For TiSiO4 (Cmmm), the question is which share of O replaced by F gives a lattice parameter b of 6.5441 Å within 0.0200 Å. Each run is a PBE calculation in SIESTA. The answer is limited to the computed settings, which are 0, 6.25, 12.5 and 25 %.

The first run, at 25 %, gives 6.7057 Å.

Because the first run, at the end of the range, gave too high a value, all remaining candidates lie on one side. The next is 6.25 %, with a result of 6.4408 Å.

A straight line through the last two runs reaches the target at about 13.6 %. The nearest available setting, 12.5 %, gives 6.5344 Å.

The result lies within the tolerance, and the search stops here.